## Finding the biaxial strain in the (0001) plane at which Zn3HgTe2S2 (P3m1) reaches a wanted density

Using VASP with PBEsol, we search for the biaxial strain in the (0001) plane at which the density of Zn3HgTe2S2 (P3m1) equals 6.003 g/cm³, allowing 0.006 g/cm³. Runs can be performed at -1.5, -1, -0.5 and 0 %, but not at any intermediate setting.

We start at 0 %, which gives 5.964 g/cm³.

The value we have is too low, and stretching a crystal usually lowers its density. This places the next run at -0.5 %, which returns 6.005 g/cm³. The result falls within the tolerance, and no further runs are needed.